# Crystals of space group P3m1: matching a target volume per atom

Among 9 crystals of space group P3m1, one with a volume per atom of 13.9 Å³ is sought. The tolerance is 0.5 Å³. Candidates are calculated one after the other with r2SCAN in VASP. The mean atomic mass of every candidate is already known. It is listed below.

```
candidate,mean atomic mass (u)
ZnHg2Se3,117
Zr2Si3C5,33
In2SbAs,107
Zn2SnO3,50
Zn3Cd3SeS5,64
MgZn7Se2S6,52
NbWMo,124
Al2GaSb2As,74
In2BAs3,78
```

Earlier results cover crystals of space group P3m1. In them, a larger volume per atom usually accompanies a higher mean atomic mass. That trend guides which candidate comes next. The opening candidate is MgZn7Se2S6, with a result of 20.7 Å³. This lies above the target. The search moves to a lower mean atomic mass. The candidate is Zr2Si3C5 (33 u), and it gives 12.7 Å³. Too low. The next pick is Zn2SnO3, whose mean atomic mass is higher, at 50 u. The result is 13.7 Å³. The match is found. The search ends here, after three runs.